# Screening crystals that contain boron for a specified formation energy

Calculations with r2SCAN+D3(BJ) in VASP are used to find, among 13 crystals that contain boron, one whose formation energy equals -1.2329 eV/atom within 0.0600 eV/atom. One candidate is calculated at a time. Values of volume per atom from earlier calculations are available for all candidates and are shown here.

| candidate | structure | volume per atom (Å³) |
|---|---|---|
| ScB6N7 | Fmm2 | 9.257 |
| Al3B3As2N4 | P3m1 | 12.957 |
| AlB7N8 | Fmm2 | 9.349 |
| GaBSbN | P-6m2 | 18.922 |
| InB5N6 | P3m1 | 10.568 |
| Sc3B5N8 | P3m1 | 10.017 |
| AlB5N6 | P-6m2 | 10.108 |
| AlB7P8 | Fmm2 | 17.025 |
| AlB7As8 | Fmm2 | 19.276 |
| BTe | R-3m | 20.660 |
| Ga2B2PN3 | P3m1 | 11.661 |
| BSb | zinc blende | 17.922 |
| AlB4As2N3 | Cm | 13.328 |

The search draws on a tendency seen in earlier results for crystals that contain boron, where those with a larger volume per atom mostly also have a higher formation energy.

The search starts with AlB7P8, which gives 0.0525 eV/atom. The value is above the target. Next comes a crystal with a smaller volume per atom: ScB6N7, at 9.257 Å³. Its result is -1.2097 eV/atom. This value lies within the tolerance, which identifies the crystal sought. The search stops after two runs.